The uniaxial stress of Li3NbCu4O8 (C2/m) is to be brought to 3.2 GPa, within 0.4 GPa, by adjusting the strain along [001] under uniaxial stress. Each setting is calculated with PBEsol using VASP. Calculations are available only at the following settings: -2.4, -1.2, +1.2 and +2.4 %.

The first run, at +1.2 %, gives 1.8 GPa.

It is known that more stretching needs more tensile stress. With the current value too low, the next run therefore uses +2.4 % and returns 3.4 GPa.

As this falls within the tolerance, the search is complete.

An interpolation between the runs places exactly 3.2 GPa at about +2.25 %.